We look for the biaxial strain in the (001) plane at which WMoO6 (P4mm) has a maximum zone-centre phonon frequency without LO shift of 1024 cm⁻¹ (to within 4 cm⁻¹), using PET-MAD-S 1.6 in UPET 0.3.1. Runs can be performed at -3, -2, -1 and 0 %, but not at any intermediate setting.

The first calculation, at −3 %, yields 1082 cm⁻¹.
A value that is too high at an end setting leaves only one direction open. Moving that way, we try −2 % next and find 1060 cm⁻¹.
Drawing a straight line through the latest two points puts the target near −0.4 %. At 0 %, the closest setting, the result is 993 cm⁻¹.
By a linear estimate the target lies near −0.9 %. The nearest setting we can use is −1 %, which gives 1026 cm⁻¹.
This is within the tolerance, so the search ends here after four runs.